Goal: find which of 11 crystals that contain silicon has a maximum zone-centre phonon frequency without LO shift of 286.3 cm⁻¹, within 30.0 cm⁻¹. The maximum zone-centre phonon frequency without LO shift is calculated for one candidate at a time with PBE in VASP. From earlier calculations, mean nearest-neighbour distance for each candidate is as follows.

```
candidate  structure  mean nearest-neighbour distance (Å)
LaTaSi2O8      I-4m2                                1.755
CoNiSiGe        Pmm2                                2.371
Si5GeC6         P3m1                                1.899
SiTeO4          Cmmm                                1.881
MnAlCoSi       F-43m                                2.441
HfTiSi2C4       P3m1                                1.959
CoSi2       fluorite                                2.319
Si2PbC3         Imm2                                1.948
ZrSi2         I4/mmm                                2.668
CoSi       CsCl type                                2.411
NbSiC2        P6_3mc                                1.966
```

The choice follows earlier results for crystals that contain silicon: those with a larger mean nearest-neighbour distance mostly have a lower maximum zone-centre phonon frequency without LO shift.

CoSi2 is calculated first and gives 331.7 cm⁻¹. That is too high, so the next candidate should have a larger mean nearest-neighbour distance: CoNiSiGe, with 2.371 Å, which gives 358.0 cm⁻¹. Against the rule of thumb, CoNiSiGe moved the result away from the target. So the mean nearest-neighbour distance is not the only factor. Searching on. Since the value is too high, MnAlCoSi is tried next for its larger mean nearest-neighbour distance of 2.441 Å. It gives 366.9 cm⁻¹. For MnAlCoSi the value moved away from the target, against the rule of thumb. The mean nearest-neighbour distance alone does not decide, and the search continues. Since the value is too high, ZrSi2 is tried next for its larger mean nearest-neighbour distance of 2.668 Å. It gives 278.1 cm⁻¹. This is the crystal sought, and the search ends.